The task is to find the biaxial strain in the (0001) plane at which Si4Ge (R-3m) has a band gap of 0.396 eV, to within 0.007 eV. The calculations use PBEsol in SIESTA. The structures used here had already been relaxed with another method, PBE. Only -1.5, -1, -0.5 and 0 % can be chosen as settings for a run.

The starting run at 0 % comes out at 0.484 eV.

The first run used a setting at one end of the range, and its value came out too high. That leaves only settings on one side, so the next run uses -1 %, which gives 0.396 eV. This matches the target of 0.396 eV within the tolerance, so the search stops after two runs.